Here are 10 crystals of space group P-3m1. We want one whose density comes to 7.5 g/cm³, within 0.2 g/cm³. Candidates are calculated one after another with PET-OMat-S+D3(BJ) in UPET 0.3.1.

Each candidate comes with a known mean atomic mass:

| candidate | mean atomic mass (u) |
|---|---|
| SrMg2As2 | 57.21 |
| MgBe2N2 | 14.07 |
| Bi2SO2 | 96.40 |
| Hf2As2S | 107.78 |
| MgBe2P2 | 20.86 |
| Zr3HfSe8 | 90.33 |
| AlGaCu2O4 | 35.97 |
| WMoSe4 | 99.28 |
| ZrP2H2O6 | 22.83 |
| CaH2O2 | 14.82 |

The choice of candidates draws on a trend seen in crystals of space group P-3m1. There, a higher mean atomic mass mostly goes with a higher density.

Starting with ZrP2H2O6, we get 3.0 g/cm³. That is too low, so the next candidate should have a higher mean atomic mass. The choice is Bi2SO2, whose mean atomic mass is 96.40 u. It gives 8.7 g/cm³. A straight line through the last two results puts the target at a mean atomic mass of about 80.91 u. Of the candidates left, Zr3HfSe8 comes nearest, at 90.33 u. It gives 6.2 g/cm³. The search ends here without a match. Judging by the results so far and the rule that guided the search, the wanted crystal should have a mean atomic mass between 90.33 u and 96.40 u. None of the untried candidates falls in that range. The closest result came from Bi2SO2, with 8.7 g/cm³.